## Control of density in BaHfInSi2 (Cmmm) by pressure

For BaHfInSi2 (Cmmm), the pressure is varied until the calculated density equals 6.651 g/cm³ within 0.009 g/cm³. All runs use PBE in VASP. Only the following settings can be evaluated: 0, 0.5, 1 and 1.5 GPa.

An initial run is made at 1.5 GPa and gives 6.766 g/cm³.

With the result too high, the next setting is chosen on the side indicated by physics: pressure raises the density. The run at 0.5 GPa returns 6.653 g/cm³. The result agrees with the target of 6.651 g/cm³ within the tolerance, so no further runs are needed.